Screening of films that contain scandium for a target electron affinity

The task is to identify which of 9 films that contain scandium has an electron affinity of 3.116 eV within 0.100 eV. Candidates are calculated one after another with HSE06, using VASP. Structural relaxation was carried out with LDA before the calculations reported here.

Values of band gap from earlier calculations are given below for all candidates.

| candidate | crystal structure | film | band gap (eV) |
|---|---|---|---|
| ScInCu2O4(010) | C2/m | 4.8 Å | 1.8 |
| YScAlN3(11-20) | P3m1 | 9.5 Å | 2.0 |
| ScIn3Te2S2(100) | – | 8 Å, S at the surface | 1.3 |
| Cs2NaScF6(110) | Fm-3m | 12.1 Å | 7.8 |
| ScInN2(110) | P4/mmm | 4.5 Å | 0.8 |
| Sc2AlN3(001) | Cmcm | 8.7 Å | 1.8 |
| Sc2GeTe2Se2(100) | Imm2 | 5.6 Å | 1.1 |
| ScIn3Te2Se2(100) | – | 8 Å, Se at the surface | 1.2 |
| Sc2InN3(11-20) | P3m1 | 3.4 Å | 2.3 |

Earlier results for films that contain scandium show that those with a larger band gap mostly have a smaller electron affinity. This was used to guide the choice of candidates.

The calculation for ScIn3Te2Se2(100), chosen as the first candidate, gives 4.508 eV.

A crystal with a larger band gap is required because the result lies above the target. YScAlN3(11-20), with a band gap of 2.0 eV, is calculated next and gives 1.717 eV.

This result is too low, so a crystal with a smaller band gap is taken next: ScIn3Te2S2(100), with a band gap of 1.3 eV. It gives 4.610 eV.

As the value exceeds the target, a candidate with a larger band gap is chosen, namely ScInCu2O4(010) (1.8 eV), which yields 3.098 eV.

As this value lies within the tolerance of the target, the search among the crystals was concluded with this candidate.